We want the biaxial strain in the (0001) plane at which WN (P6_3/mmc) has an in-plane stress of −15.56 GPa. A deviation of up to 3.00 GPa is acceptable. The calculations use r2SCAN in VASP. Runs are available only at -3, -1.5, +1.5 and +3 %.

First run: at −3 %, the result is −29.08 GPa. So far the value is too low. We know that more stretching needs more tensile stress. The search therefore moves to −1.5 %. The result is −13.49 GPa.

That result is close enough to the target of −15.56 GPa. The search stops here. An interpolation between runs places exactly −15.56 GPa at about −1.70 %.